**Finding the thickness of a film with (100) faces that gives VO2 (rutile) a target work function**

Runs with PBE in Quantum ESPRESSO are used to find the thickness of a film with (100) faces at which the work function of VO2 (rutile) equals 5.480 eV within 0.020 eV. Calculations are available only at the following settings: 4.6, 6.9, 9.2 and 11.5 Å.

The first run, at 9.2 Å, gives 5.756 eV. The value is above the target, but the direction is not yet known, so we try 11.5 Å. This gives 5.784 eV. That moved away from the target. A run on the other side, at 6.9 Å, gives 5.746 eV. The last step did not go far enough. At 4.6 Å the result is 5.478 eV. This lies within the tolerance of the target, so the search ends after four runs.